The question is this. Which of 10 crystals of 5 elements has a minimum direct gap of 2.844 eV, within 0.090 eV? The minimum direct gap is calculated for one candidate at a time, with AM05 in SIESTA 5.4.2. Before these calculations, all structures were relaxed with PBEsol. The table gives the mean atomic mass of each candidate. These values are known in advance.

```
candidate,structure,mean atomic mass (u)
Cs4LiV2AgO8,Cm,54.77
BaAlGaO3F2,P-62c,40.00
BaAlGaH2O3,P-62c,35.51
Na2GaH4ClO4,P4/nmm,18.27
Cs4NaLiSb2Cl12,I4/mmm,61.52
Na2ScH4ClO4,P4/nmm,16.20
Na2BH4ClO4,P4/nmm,13.36
Sc3Zn2Ga3CdO12,Cm,37.10
BaAlGaCl2O3,P-62c,44.12
BaLaPbPO6,F-43m,61.04
```

The choice is guided by a trend. For crystals of 5 elements, those with a higher mean atomic mass mostly show a smaller minimum direct gap.

We begin with BaAlGaO3F2. The result is 4.108 eV. The value is too high. A higher mean atomic mass is called for, so BaLaPbPO6 comes next (61.04 u). The result is 2.846 eV. The result matches the target of 2.844 eV. This crystal is the one sought.